Which of 14 crystals that contain hafnium has a volume per atom of 11.414 Å³, within 0.500 Å³? The volume per atom is calculated for one candidate at a time, with PET-OMat-S+D3(BJ) in UPET.

Known values of the mean atomic mass for the candidates are given in the following table.

| candidate | structure | mean atomic mass (u) |
|---|---|---|
| ZrHfO4 | P2_1 | 55.62 |
| HfSnSe3S | P3m1 | 94.36 |
| HfPdSi | Pnma | 104.33 |
| Sr2ZrHfO6 | P4/mmm | 54.09 |
| HfWO5 | C2 | 63.19 |
| HfSi2N4 | Pm | 41.53 |
| HfTi2VO8 | Cm | 37.76 |
| ZrHf3Si4S4 | I4mm | 72.27 |
| HfTiO4 | Pmma | 48.39 |
| Hf2Sn3Se5S5 | P3m1 | 84.55 |
| HfGe2N4 | spinel | 54.25 |
| ZrHfS4 | P1 | 66.33 |
| HfNiSn | half-Heusler | 118.63 |
| Hf3Ge3N8 | Pm | 61.82 |

In the earlier results for crystals that contain hafnium, the volume per atom was mostly larger for crystals whose mean atomic mass is higher. This trend guided the order in which candidates were examined.

For the first candidate, HfWO5, a value of 12.365 Å³ is found.

The last value lies above the target. Moving to a lower mean atomic mass, ZrHfO4 (55.62 u) is calculated, and 11.634 Å³ is obtained.

The target of 11.414 Å³ is matched within the tolerance by this crystal, and the search was closed after two runs.